# Selecting among crystals that contain silicon by maximum zone-centre phonon frequency without LO shift

Which of 13 crystals that contain silicon has a maximum zone-centre phonon frequency without LO shift of 914.00 cm⁻¹, within 10.00 cm⁻¹? We answer this by calculating the maximum zone-centre phonon frequency without LO shift of one candidate after another with rigid-ion Morse in LAMMPS 22 Jul 2025.

Values of volume per atom for all candidates, known from earlier calculations, are collected in the table below.

| candidate | volume per atom (Å³) |
|---|---|
| TiSiO4 (C222_1) | 18.95 |
| Zr2SiSnO8 (I-4m2) | 12.18 |
| BaSiO3 (Amm2) | 13.36 |
| Si3SnO8 (R3m) | 19.63 |
| Zn2SiO4 (I4/mmm) | 9.51 |
| SiGe2SnO8 (P2/m) | 9.73 |
| MgSiO3 (R-3) | 9.26 |
| SnSiO4 (Pnc2) | 10.52 |
| MgZnSi2O6 (R3) | 9.16 |
| Zn2SiO4 (Cmmm) | 10.02 |
| TiSiO4 (P-3m1) | 19.99 |
| Si3SnO8 (C2) | 14.77 |
| Mg4SiSnO8 (C2/m) | 10.88 |

Earlier results for crystals that contain silicon link a larger volume per atom to a higher maximum zone-centre phonon frequency without LO shift in most cases, and the candidates are chosen accordingly.

The calculation begins with Si3SnO8 (C2) and yields 1057.08 cm⁻¹. The value is too high. We therefore turn to MgZnSi2O6, whose volume per atom is smaller at 9.16 Å³, and obtain 920.46 cm⁻¹. This matches the target of 914.00 cm⁻¹, so the search ends with this crystal.